## Choosing the pressure that gives Cu2O (Pn-3m) a target maximum zone-centre phonon frequency without LO shift

The maximum zone-centre phonon frequency without LO shift of Cu2O (Pn-3m) is to be brought to 738.53 cm⁻¹, within 6.00 cm⁻¹, by choosing the pressure. Calculations use PBEsol in VASP 6.6.1. Only the settings 0, 4, 8, 12 and 16 GPa are available for calculation.

The first run, at 0 GPa, gives 653.80 cm⁻¹. At the starting setting, which lies at one end of the range, the value came out too low. All remaining candidates lie on one side of this setting. Of these, 8 GPa was run next. Its result is 714.46 cm⁻¹. From a straight line through the last two results, the target lies at about 11.2 GPa. The next run is at 12 GPa and gives 741.08 cm⁻¹. This result matches the target of 738.53 cm⁻¹ within the tolerance. The search ends here, after three runs.